## The biaxial strain in the (001) plane required for a target minimum direct gap in SrTiO3 (cubic perovskite)

The aim was to find the biaxial strain in the (001) plane for which the minimum direct gap of SrTiO3 (cubic perovskite) equals 3.753 eV within 0.003 eV. All runs used G0W0@PBE in ABINIT. All structures used here were relaxed beforehand with LDA. Calculations are available only at the following settings: -1.6, -0.8, 0, +0.8 and +1.6 %.

An initial calculation at 0 % yields 3.734 eV.

The value falls short of the target. To establish the direction of change, a second calculation was performed at +1.6 %, yielding 3.633 eV.

Since the last step increased the deviation, we turned to the other side, at -0.8 %, which gives 3.745 eV.

The previous change moved the value toward the target without reaching it. Proceeding further, to -1.6 %, yields 3.753 eV.

This lies within the tolerance of the target value, and the search therefore stops here.